We determine, with r2SCAN in VASP 6.6.1, the biaxial strain in the (111) plane at which Cu3Pd (Cu3Au type) attains a maximum zone-centre phonon frequency without LO shift of 242.6 cm⁻¹ to within 0.1 cm⁻¹. Calculations are available only at -1, 0, +1 and +2 %.

A first calculation at 0 % yields 243.7 cm⁻¹.

This is too high, and one run does not show the direction, so a second run follows at −1 %. It gives 253.2 cm⁻¹.

Reversing direction to +1 % yields 242.8 cm⁻¹.

Continuing beyond the last setting to +2 % gives 242.6 cm⁻¹.

This is within tolerance of the target, and no further runs are needed.